Finding the pressure that sets the minimum direct gap of ZnS (zinc blende)

For ZnS (zinc blende), the pressure is changed until the minimum direct gap is 2.57 eV, within 0.02 eV. All runs are done with PBE in FLEUR. The structures used here were relaxed with PBEsol before these calculations were made. Only the values 0, 2.5, 5, 7.5 and 10 GPa can be sampled in the calculations.

The search begins at 0 GPa, which gives 2.25 eV. Run one used the outermost setting, and the value came out too low. The remaining settings are all on one side. The search moved to 2.5 GPa. This run gave 2.38 eV. From a straight line through the last two points, the target lies at about 6.2 GPa. The run at 5 GPa gives 2.50 eV. The last two runs, joined by a straight line, point to about 6.5 GPa. At 7.5 GPa, the nearest available setting, the result is 2.61 eV. We found no setting that fits. 5 GPa and 7.5 GPa are neighbouring settings, and their results bracket the target of 2.57 eV. Both fall outside the tolerance. 7.5 GPa gives the closest value, 2.61 eV. A straight line between the two results meets the target at about 6.6 GPa.